## Finding the share of B replaced by C that gives YB2 (P6/mmm) a wanted lattice parameter c

Using r2SCAN in VASP 6.6.1, the lattice parameter c of YB2 (P6/mmm) is calculated at several values of the share of B replaced by C until it comes to 3.90 Å, within 0.01 Å. The calculations are limited to 0, 6.25, 12.5 and 25 %, and no other settings are possible.

A first calculation at 6.25 % gives 3.87 Å.

The result lies below the target. To find the direction, a second point is calculated at 0 %. It gives 3.86 Å.

A straight line through the last two runs reaches the target at about 25.0 %. The nearest available setting is 25 %, which gives 3.90 Å.

That is close enough to the target 3.90 Å, and the search ends after three runs.